### The minimum direct gap of films that contain zirconium and the search for a wanted value

We seek, among 11 films that contain zirconium, a crystal with a minimum direct gap of 2.82 eV to within 0.10 eV. Each candidate is calculated in turn with PBEsol, using VASP. For each of the candidates, the mean nearest-neighbour distance has been determined in previous calculations. The values are as follows.

| candidate | crystal structure | film | mean nearest-neighbour distance (Å) |
|---|---|---|---|
| Zr4As4C(100) | I4/mmm | 4.6 Å | 2.416 |
| Ba2ZrS4(100) | I4/mmm | 12.3 Å | 2.658 |
| ZrSnS4(110) | Imma | 10.3 Å | 2.449 |
| Zr3S2O4(001) | – | 8 Å, S at the surface | 2.139 |
| ZrSiSeO3(110) | – | 9 Å, Se at the surface | 1.824 |
| ZrHfO4(001) | P2/c | 10.6 Å | 2.051 |
| Sr2ZrHfN4(010) | C2/m | 5.0 Å | 2.246 |
| ZrTiO4(001) | P2/c | 12.7 Å | 1.936 |
| ZrTiPb2O6(010) | Amm2 | 4.0 Å | 1.983 |
| ZrO2(001) | P4_2/mnm | 6.5 Å | 1.954 |
| CaZrNi2Sb2(11-20) | R3m | 4.3 Å | 2.485 |

Earlier results for films that contain zirconium show that those with a larger mean nearest-neighbour distance mostly have a smaller minimum direct gap. This guides the choice among the candidates.

We begin with CaZrNi2Sb2(11-20), for which the calculation gives 0.39 eV. This is too low, so a crystal with a smaller mean nearest-neighbour distance comes next: ZrO2(001), whose mean nearest-neighbour distance is 1.954 Å. It gives 4.03 eV. The last two results, read as a straight line, place the target at a mean nearest-neighbour distance of about 2.131 Å. This points to Zr3S2O4(001), the nearest of the remaining candidates at 2.139 Å, which gives 1.64 eV. Joining the last two results by a straight line suggests a mean nearest-neighbour distance of about 2.048 Å for the target. Among the crystals not yet calculated, ZrHfO4(001), with 2.051 Å, lies nearest, and its result is 3.33 eV. Taken together, the results so far and the rule that guided the search place the wanted crystal at a mean nearest-neighbour distance between 2.051 Å and 2.139 Å. None of the candidates not yet computed falls within that interval, so the search ends here without a match. The closest result was that of ZrHfO4(001), at 3.33 eV.